Among 15 sheets that contain tellurium, a crystal is sought whose electron affinity is 4.634 eV, to within 0.040 eV. For this purpose the electron affinity is calculated candidate by candidate with r2SCAN+D3(BJ) using VASP 6.6.1. The table below lists the band gap of the candidates, as obtained in earlier calculations.

```
candidate                        form  band gap (eV)
Hf2TeSeS2                    2 layers           0.29
Bi2Te2S          parallel, Te over Te           1.06
Sb6Te7Se2                    2 layers           0.62
InTe                     single layer           1.95
Ga2In4TeSe5                  2 layers           1.33
MoTe4Br                  single layer           1.29
HfTeSe        turned 180°, Se over Hf           0.17
Bi3SbTe6                 single layer           1.14
Bi4Sb2Te9                single layer           1.01
BiSbTeSe2     turned 180°, Se over Se           1.03
GaIn5Te3Se3              single layer           1.90
Bi2Sb2Te5Se                  2 layers           0.63
Sn4TeSe4S3               single layer           1.01
Bi2Sb4Te3Se6                 2 layers           0.81
Sb2TeSe2         parallel, Se over Se           0.90
```

For sheets that contain tellurium, a larger band gap has mostly been found to go with a smaller electron affinity in earlier results, and the choice of the next candidate is guided accordingly.

A value of 4.575 eV results for Sb2TeSe2, the first candidate.

The value is too low. The next candidate is therefore Bi2Sb4Te3Se6, whose band gap is smaller, at 0.81 eV, and for which 4.663 eV is obtained.

Since this value lies within the tolerance, the crystal is identified as the one that was sought, two runs having been made in all.